The problem is to find the biaxial strain in the (100) plane at which the maximum zone-centre phonon frequency without LO shift of Ti2N (I4_1/amd) reaches 707.10 cm⁻¹, within 4.00 cm⁻¹. Calculations with PET-OMAD-S in UPET are used to answer it. Only the settings -3, -2, -1 and 0 % may be used for runs. Intermediate values are not accessible.

At 0 %, the initial run gives 655.03 cm⁻¹. The first run was placed at one end of the range of settings, and its result came out too low. Only settings on one side are left to try, so the search moves to -1 %, which gives 679.94 cm⁻¹. From a linear estimate based on the last two runs, the target should be reached at about -2.1 %. The run at -2 %, the nearest possible setting, gives 706.77 cm⁻¹. The result therefore meets the target within the tolerance. In total, three runs were needed.